## NbPSe (Immm): reaching a target density by varying the share of Se replaced by S

The density of NbPSe (Immm) depends on the share of Se replaced by S. Which share of Se replaced by S gives 6.376 g/cm³, within 0.060 g/cm³? PBEsol calculations in GPAW 26.7.0 are used to find out. Runs are available only at 0, 25, 50, 75 and 100 %.

The first run is at 75 %. It gives 5.771 g/cm³. This is below the target. To find the direction, a second run is made at 50 %. It gives 6.051 g/cm³. A linear estimate from the last two runs puts the target at about 21 %. The next run is at 25 %, the nearest setting. Result: 6.335 g/cm³. That is close enough to 6.376 g/cm³. Search done after three runs.